The question is which pressure brings the mean nearest-neighbour distance of AlPb2BiO6 (Fm-3m) to 2.0841 Å within 0.0030 Å. I calculate this with PBEsol in VASP. My calculations cover 0, 4, 8 and 12 GPa and nothing else.

I start at 8 GPa, which gives 2.0752 Å.

Because pressure usually brings the atoms closer together and the current value is too low, the next setting to try is 0 GPa. It gives 2.1097 Å.

The runs at 0 GPa and 8 GPa lie on either side of the target, so I go to 4 GPa between them and obtain 2.0915 Å.

I could not find a setting within the tolerance. 4 GPa and 8 GPa are adjacent settings whose results bracket 2.0841 Å, yet both miss it. 4 GPa comes closest, at 2.0915 Å. Interpolating linearly between them puts the target at about 5.8 GPa.